Search for a specified density among crystals that contain silicon

This memo describes a search among 12 crystals that contain silicon for one with a density of 11.697 g/cm³, within 0.400 g/cm³. Candidates are calculated one by one with PBE in VASP 6.6.1. Known values of the mean atomic mass for the candidates are as follows.

| candidate | mean atomic mass (u) |
|---|---|
| SiSnPb (Pm) | 118.0 |
| TiSiO4 (P-6m2) | 23.3 |
| TaWSi4 (Cmmm) | 79.5 |
| Si2SnC5 (P3m1) | 29.4 |
| Ni2SiGe (P2_1/c) | 54.5 |
| Ta2SiGe (Pmmm) | 115.7 |
| Ru4SiPb (P-6m2) | 106.6 |
| ZrHfSiGeS8 (I-4) | 52.2 |
| Os4Si3Ge (R3) | 114.7 |
| Ir2SiGe (Pmm2) | 121.3 |
| ZrSi2GeO8 (R3m) | 29.0 |
| ZrTiSi2Ge2 (F222) | 56.8 |

Earlier results for crystals that contain silicon show that those with a higher mean atomic mass mostly have a higher density. This guides the choice of the next candidate.

1. For ZrTiSi2Ge2, the first candidate, the calculated density is 5.750 g/cm³.
2. Since the result falls short of the target, the next candidate should have a higher mean atomic mass. This is Os4Si3Ge (114.7 u), which gives 13.502 g/cm³.
3. From a straight line through the previous two results, the target should lie at a mean atomic mass of about 101.2 u. The nearest remaining crystal, Ru4SiPb at 106.6 u, gives 11.492 g/cm³.

The search is therefore complete, with this crystal as the result after three runs.